A search for effective electron mass among crystals that contain aluminium

Which of 10 crystals that contain aluminium has an effective electron mass of 0.214 mₑ, within 0.020 mₑ? The effective electron mass is calculated with PBEsol in VASP 6.6.1, one candidate at a time. Earlier calculations already give the band gap of each candidate:

```
candidate           band gap (eV)
Sc3AlGa4As8 (Pm)            0.734
AlGa2In2P5 (Imm2)           1.209
Al7GaAs6P2 (Imm2)           1.151
Ga3AlN4 (P-43m)             2.316
Al2PBr (Pmn2_1)             1.240
LiZr2AlO6 (Pmm2)            2.175
Y3Al4N7 (C2/m)              1.116
TaAl2SbO8 (P2)              3.185
Al2Ga2SbAs3 (Fmm2)          0.566
Sc6AlGaN8 (C2)              0.387
```

Previous results for crystals that contain aluminium point to a simple pattern. Where the band gap is larger, the effective electron mass is mostly larger as well, and the search follows that.

We start with TaAl2SbO8. Its effective electron mass comes out at 0.663 mₑ. Too high, so the next pick has a smaller band gap. That is LiZr2AlO6, at 2.175 eV, and it comes out at 0.537 mₑ. The result is above the target. Moving to a smaller band gap, we try Al7GaAs6P2 (1.151 eV), which gives 0.209 mₑ. This crystal fits the target, and the search ends here.